This brief records a search for the pressure that brings the volume per atom of HfTi2Si3 (Cmmm) to 15.3 Å³, to within 0.1 Å³, using PET-OMat-S as implemented in UPET. The admissible settings are limited to 0, 4, 8 and 12 GPa.

The run at 0 GPa returns 15.8 Å³. At this stage the result is too high. It is known that pressure lowers the volume per atom. The search therefore moves to 4 GPa, where the value is 15.3 Å³. This lies within the tolerance, and the search ends here.